The biaxial strain in the (0001) plane is sought at which the minimum direct gap of CaCd2P2 (P-3m1) comes to 0.785 eV, within 0.002 eV. The minimum direct gap is calculated with LDA in FLEUR. Before these calculations, the structures had been relaxed with PBEsol. Given: calculations can be carried out at -1.2, 0, +1.2 and +2.4 % and at no intermediate or further setting.

Run 1 (0 %): 0.779 eV.

Since the value is too low and one run cannot show the direction, the next run is at +1.2 %. It gives 0.743 eV.

Away from the target, so the direction is reversed. Run at −1.2 %: 0.785 eV.

This is within the tolerance, and the search ends.